### Adjusting volume per atom to obtain a given pressure for Au (Pm-3m)

Using the unnamed code with RPBE, I determine at which volume per atom the pressure of Au (Pm-3m) is −2.6 GPa, to within 1.0 GPa. I can run the calculations only at the following settings: 19.746, 20.605, 20.761, 21.464 and 23.181 Å³.

At 20.605 Å³, the first calculation yields 4.1 GPa. So far the value is too high. It is known that a smaller volume means a higher pressure. I therefore choose 20.761 Å³ as the next setting and obtain 3.6 GPa. A straight line through the last two runs reaches the target at about 22.70 Å³. The nearest available setting is 23.181 Å³, which gives −5.5 GPa. The results at 20.761 Å³ and 23.181 Å³ bracket the target. Next I take 21.464 Å³, between the two, with a result of 0.0 GPa. Between 21.464 Å³ and 23.181 Å³ there is no further setting to try, and the target of −2.6 GPa falls between their results. Neither is within the tolerance. Closest: 21.464 Å³, giving 0.0 GPa. Linear estimate for the target: about 22.28 Å³.

The table below lists all runs described above, in the order in which I made them.

```
volume per atom (Å³)  pressure (GPa)
20.605                           4.1
20.761                           3.6
23.181                          −5.5
21.464                           0.0
```